Pressure required for a chosen mean nearest-neighbour distance in GeBiSbSe4 (I-4m2)

We looked for the pressure that brings the mean nearest-neighbour distance of GeBiSbSe4 (I-4m2) to 2.6905 Å (tolerance 0.0050 Å), calculating with PBEsol in VASP 6.6.1. Calculations can only be run at the following settings: 0, 2, 4 and 8 GPa.

The first run, at 0 GPa, gives 2.7978 Å. The value so far is too high. Since pressure usually brings the atoms closer together, the next run uses 2 GPa, which gives 2.7684 Å. The last two points, joined by a straight line, meet the target at about 7.3 GPa. We used 8 GPa, the nearest setting, which gives 2.6899 Å. That meets the tolerance, and the search finishes after three runs.